Among 10 crystals of three elements, we searched for one with an effective hole mass of 1.047 mₑ to within 0.040 mₑ. Each candidate was calculated in turn with LDA as implemented in CP2K. Before these calculations, the structures were relaxed with r2SCAN+D3(BJ), which is a different method.

Earlier calculations provide the minimum direct gap for every candidate. These values are given in the following table.

```
candidate  structure  minimum direct gap (eV)
MgSn3O4         I4mm                      1.7
Ga2Ge4O11        P-1                      1.8
Ga4Se3S           Cm                      0.9
Ga5InSe6          Cm                      0.5
ZnSi2H6       P2_1/c                      2.7
Ga3InS4         P3m1                      1.1
Ga3InSe4        P3m1                      0.4
AlB5N6         P-62m                      3.7
AlB6N7          Fmm2                      3.6
MoSeS             Cm                      1.4
```

For crystals of three elements, earlier results indicate that the effective hole mass is mostly larger where the minimum direct gap is larger. The choice of candidates follows this trend.

We started with Ga5InSe6, which gave 0.176 mₑ. Since the value was below the target, we chose a crystal with a larger minimum direct gap. The choice was MoSeS, at 1.4 eV, which gave 0.831 mₑ. A straight line through the last two results puts the target at a minimum direct gap of about 1.7 eV. Of the remaining candidates, MgSn3O4 comes nearest, at 1.7 eV, and it gave 0.923 mₑ. The last two results define a straight line that reaches the target at a minimum direct gap of about 2.1 eV. The nearest remaining candidate, Ga2Ge4O11 with 1.8 eV, gave 3.718 mₑ. After four runs, no candidate met the search criterion. The values obtained, together with the selection rule, place the minimum direct gap of the sought crystal between 1.7 eV and 1.8 eV. No remaining untested crystal has a minimum direct gap in that range. The nearest value, 0.923 mₑ, was obtained for MgSn3O4.